We want to find the strain along [010] under uniaxial stress that brings the mean nearest-neighbour distance of In5Sb3P2 (Imm2) to 2.645 Å, give or take 0.001 Å, using r2SCAN in VASP. Runs can be done at -1, 0, +1 and +2 %, but not at any setting in between or beyond.

At 0 %, the first result is 2.649 Å. The current result is too high. Given that stretching a crystal usually moves its atoms apart, the setting -1 % is the sensible next step, and it yields 2.645 Å. This lies within the tolerance, and we stop here after two runs.